Which of 9 crystals of space group P6/mmm has a volume per atom of 10.2 Å³, within 0.4 Å³? To find out, we calculate the volume per atom for one candidate after another with PBE in the unnamed code. For guidance, the table below gives the known mean atomic mass of each candidate.

\begin{tabular}{lr}
\hline
candidate & mean atomic mass (u) \\
\hline
TaAu2Mo2 & 153.36 \\
TaAgS2 & 88.23 \\
Ti2Tl & 100.04 \\
Zn2GeN2 & 46.28 \\
Mo2Sn & 103.54 \\
NbTe & 110.25 \\
Be2Pd & 41.48 \\
MgSnO4 & 34.50 \\
WSi3C2 & 48.69 \\
\hline
\end{tabular}

Earlier results for crystals of space group P6/mmm show that those with a higher mean atomic mass mostly have a larger volume per atom, and this guides which candidate to try next.

A first calculation for TaAgS2 gives a volume per atom of 24.2 Å³. That is too high, so a crystal with a lower mean atomic mass is next: Be2Pd, whose mean atomic mass is 41.48 u. It gives 10.5 Å³. That matches the target of 10.2 Å³ closely enough, and this crystal is the one the search was after.